We determine, through calculations with WC in SIESTA 5.4.2, the thickness of a film with (110) faces at which the minimum direct gap of AlAs (zinc blende) equals 1.236 eV within 0.040 eV. The crystal structures used here had been relaxed beforehand with a different method, PBEsol. Because the runs could be performed only at 6, 10, 14.1 and 18.1 Å, the search for the wanted value is restricted to these settings.

The first run, at 18.1 Å, gives 1.474 eV. With the first run at a limit of the range and its value too high, the search could move in one direction only. It turned next to 10 Å, and the result was 1.217 eV. This lies within the tolerance, so the search ends here.